We want to find the biaxial strain in its plane at which the maximum zone-centre phonon frequency without LO shift of CdCl2 (single layer) reaches 230.81 cm⁻¹, within 0.70 cm⁻¹. To answer this, we run calculations with PBEsol in VASP. We can only run the calculations at -0.8, 0, +0.8 and +1.6 %.

We start at 0 % and obtain 235.78 cm⁻¹. We are above the target but cannot yet tell which way to go, so we run at -0.8 % as well. This gives 240.33 cm⁻¹. The last two runs suggest, by a straight line, that the target lies at about +0.87 %. We therefore run at +0.8 %, the closest available choice, and get 231.13 cm⁻¹. Since the value is within the tolerance, the search ends.